r2SCAN+SOC calculations in the unnamed plane-wave code are used to find at which biaxial strain in the (100) plane the mean nearest-neighbour distance of InTe (I4/mcm) equals 3.016 Å, within 0.001 Å. Calculations can be carried out only at the following settings: -2.4, -1.6, -0.8 and 0 %.

At 0 %, the first run gives 3.026 Å.

It is known that stretching a crystal usually moves its atoms apart. With the current value too high, the search moves to -0.8 %, and the run returns 3.016 Å. The search is complete, since this value is within the tolerance.